# Among crystals that contain indium, one crystal with the wanted volume per atom

Among 10 crystals that contain indium, a crystal is sought whose volume per atom is 18.62 Å³, within 0.70 Å³. Each candidate is calculated in turn with LAK, using VASP 6.6.1.

The following table lists the mean atomic mass of each candidate, which is already known.

| candidate | mean atomic mass (u) |
|---|---|
| InAs (zinc blende) | 95 |
| TaNbIn2O8 (P2) | 53 |
| AlIn2As3 (I-4m2) | 80 |
| ScInO3 (R3m) | 42 |
| InB2PN2 (P3m1) | 33 |
| InSb (wurtzite) | 118 |
| Ga3InAs4 (P-4m2) | 78 |
| GaIn2AsP2 (P3m1) | 73 |
| InAu6Sn (P4/mmm) | 177 |
| Al2InF9 (P-3m1) | 28 |

Previous calculations on crystals that contain indium show a tendency for the volume per atom to be larger when the mean atomic mass is higher, and this informs the selection.

The search begins with InAs. Its volume per atom is calculated as 29.99 Å³. As the value is above the target, InB2PN2 is tried next, having a lower mean atomic mass (33 u). It yields 11.44 Å³. From a straight line through the last two points, a mean atomic mass of about 57 u is expected to meet the target. TaNbIn2O8 comes closest at 53 u and gives 12.49 Å³. The result falls short of the target, so the search turns to a higher mean atomic mass. With AlIn2As3, whose mean atomic mass is 80 u, the value is 27.67 Å³. By a linear estimate from the last two results, the target corresponds to a mean atomic mass of about 64 u. The nearest remaining candidate is GaIn2AsP2, at 73 u. It gives 25.84 Å³. The search ends here without a match. On the results so far and the rule guiding the search, the sought crystal should have a mean atomic mass between 53 u and 73 u, but none of the untried candidates falls in that range. The nearest result was that of TaNbIn2O8, at 12.49 Å³.